Determination of the pressure that yields a prescribed volume per atom in ScInN2 (R3m)

For ScInN2 (R3m), the pressure giving a volume per atom of 14.6 Å³ within 0.1 Å³ is searched for, using PET-MAD-S 1.6 as implemented in UPET. The settings considered here are restricted to 0, 2.5, 5 and 10 GPa.

A first calculation at 0 GPa gives 15.1 Å³. It is known that pressure lowers the volume per atom. With the current value too high, the calculation was therefore repeated at 5 GPa, which yielded 14.6 Å³. This lies within the tolerance, and the search was concluded after two runs.